Finding the right biaxial strain in the (001) plane for a chosen minimum direct gap in CaC2 (I4/mmm)

The aim is to find the biaxial strain in the (001) plane that gives CaC2 (I4/mmm) a minimum direct gap of 2.483 eV, within 0.020 eV. This is worked out with a series of calculations using PBEsol in VASP. Runs are possible at 0, +1.5, +3 and +4.5 %, and at no other settings.

The search opens at 0 %, with a result of 2.167 eV. The opening run sat at one end of the range of settings, and its value was too low. With only one direction left to explore, we move to +1.5 %, which produces 2.275 eV. A straight line through the last two runs reaches the target at about +4.4 %. The nearest available setting is +4.5 %, which gives 2.478 eV. That is close enough, and the search ends.

For reference, here are all the runs, in the order they were carried out.

| strain (%) | minimum direct gap (eV) |
|---|---|
| 0 | 2.167 |
| 1.5 | 2.275 |
| 4.5 | 2.478 |